Search among crystals of space group I-42m for a target transverse speed of sound

This page records a search among 11 crystals of space group I-42m for a transverse speed of sound of 2.604 km/s, within 0.100 km/s. Each candidate is calculated in turn with PET-MAD-S 1.6 in UPET. Values of volume per atom, known for each candidate from previous calculations, are summarised in the following table.

| candidate | volume per atom (Å³) |
|---|---|
| Si7Sn | 21.75 |
| Si7C | 17.13 |
| Mg2ZnCdS4 | 22.45 |
| BeAg2SnSe4 | 24.48 |
| Si7Ge | 20.46 |
| Ba4HCl4F3 | 23.44 |
| Cu2HgSiS4 | 19.20 |
| Cu2AgSbS4 | 20.85 |
| Ga4GeSb2Se | 26.39 |
| Cu3AsS4 | 18.17 |
| BeAg2SnS4 | 21.15 |

Among crystals of space group I-42m, a larger volume per atom has mostly been found together with a lower transverse speed of sound in earlier results. The choice of the next candidate was guided by this. For Ga4GeSb2Se, the first candidate, a transverse speed of sound of 2.358 km/s is calculated. The value lies below the target, and a candidate with a smaller volume per atom is taken: BeAg2SnSe4 (24.48 Å³), which gives 1.860 km/s. The result for BeAg2SnSe4 moved away from the target, against the rule of thumb, so the volume per atom is not all that counts. The search is continued. Since the value is too low, a smaller volume per atom is looked for. Mg2ZnCdS4 (22.45 Å³) is chosen and gives 2.610 km/s. The search is complete at this point. The crystal sought is this one, found after three runs.